Among 11 films with (100) faces, the aim is an ionisation energy of 5.317 eV within 0.060 eV. Candidates are calculated one after another with PBEsol in Quantum ESPRESSO 7.5.

Listed below is the band gap for each candidate, as found in earlier calculations.

<table>
<tr><th>candidate</th><th>crystal structure</th><th>film</th><th>band gap (eV)</th></tr>
<tr><td>Cd2TeSe(100)</td><td>P4/nmm</td><td>8.3 Å</td><td>0.83</td></tr>
<tr><td>Ag2GeS3(100)</td><td>Cmc2_1</td><td>5.8 Å</td><td>1.49</td></tr>
<tr><td>GaIn2P3(100)</td><td>I-4m2</td><td>4.0 Å</td><td>1.47</td></tr>
<tr><td>Si3Ge(100)</td><td>Pmn2_1</td><td>7.8 Å, H-capped</td><td>1.10</td></tr>
<tr><td>Li2SnO3(100)</td><td>Cmc2_1</td><td>15.1 Å</td><td>2.24</td></tr>
<tr><td>Cd4HgTe5(100)</td><td>Imm2</td><td>6.9 Å</td><td>1.31</td></tr>
<tr><td>ZnCdO2(100)</td><td>Pmn2_1</td><td>5.1 Å</td><td>1.02</td></tr>
<tr><td>CsCuO(100)</td><td>Cmcm</td><td>5.9 Å</td><td>0.73</td></tr>
<tr><td>MgGe3SnO8(100)</td><td>–</td><td>10 Å, Sn at the surface</td><td>3.38</td></tr>
<tr><td>Ga2O3(100)</td><td>C2/m</td><td>11.9 Å</td><td>2.24</td></tr>
<tr><td>RbGeCl3(100)</td><td>P2_1/m</td><td>16.4 Å</td><td>3.67</td></tr>
</table>

Earlier results for films with (100) faces show that those with a larger band gap mostly also have a higher ionisation energy. This guides the choice of candidates. The first candidate is Cd2TeSe(100), with an ionisation energy of 4.721 eV. Since the result is too low, the next candidate has a larger band gap. Si3Ge(100), with 1.10 eV, gives 4.630 eV. For Si3Ge(100), the value moved the wrong way despite the band gap, which shows that the band gap does not decide everything. The search continues from here. For Ag2GeS3(100), chosen for its larger band gap of 1.49 eV after a result that was too low, the calculation gives 5.700 eV. The last two results, joined by a straight line, point to a band gap of about 1.35 eV. Taking Cd4HgTe5(100) (1.31 eV), the closest remaining, gives 5.162 eV. Linear estimate from the last two results: a band gap of about 1.36 eV. Nearest among those left is GaIn2P3(100) with 1.47 eV. Its result is 5.346 eV. The target of 5.317 eV is met within the tolerance by this crystal, and no further candidates are needed.